For MoN (NiAs type), at which biaxial strain in the (0001) plane does the Fermi velocity come to 7.147 ×10⁵ m/s within 0.007 ×10⁵ m/s? This is settled by LDA calculations in CP2K. Before these calculations, all structures were relaxed with PBEsol. Runs can only be done at -1, -0.5, 0, +0.5 and +1 %. Nothing in between is available.

At 0 % the calculation returns 7.122 ×10⁵ m/s. As the value is too low and a single run gives no direction, the next run is at +1 %. It comes out at 7.028 ×10⁵ m/s.

A straight line through the last two runs reaches the target at about -0.27 %. The nearest setting available is -0.5 %, which gives 7.148 ×10⁵ m/s. Inside the tolerance, so no further runs are needed. Three runs in all.